# Setting the density of TaW3Si7Ge (Cm) through the strain along [010] under uniaxial stress

For TaW3Si7Ge (Cm), find the strain along [010] under uniaxial stress that gives a density of 9.578 g/cm³, within 0.010 g/cm³. Method PBE, program unnamed. Choice of setting is restricted to 0, +1.5, +3 and +4.5 %.

The first setting, 0 %, gives 9.803 g/cm³. The value is too high. Since stretching a crystal usually lowers its density, the next setting is +3 %, which gives 9.661 g/cm³. By a linear estimate the target lies at about +4.8 %. Next run at +4.5 %, the nearest setting: 9.582 g/cm³. This meets the target: +4.5 %, with 9.582 g/cm³, after three runs.

The runs are collected in the table below, earliest first.

| strain (%) | density (g/cm³) |
|---|---|
| 0 | 9.803 |
| 3 | 9.661 |
| 4.5 | 9.582 |